## Finding the share of V replaced by W that gives V (bcc) a target linear thermal expansion coefficient at 300 K

At which share of V replaced by W does the linear thermal expansion coefficient at 300 K of V (bcc) reach 4.35 ×10⁻⁶/K, within 0.10 ×10⁻⁶/K? Calculations with PBEsol in VASP answer this. Calculations are available only at the following settings: 0, 25, 50, 75 and 100 %.

We start at 25 % and obtain 6.83 ×10⁻⁶/K. This is too high, and one run does not show which way to go. A second run at 50 % gives 5.79 ×10⁻⁶/K. The last two runs, joined by a straight line, point to about 85 %. The run at 75 %, the nearest setting, gives 4.68 ×10⁻⁶/K. The last step did not go far enough. At 100 % the result is 4.39 ×10⁻⁶/K. Here the result meets the tolerance, and the search ends.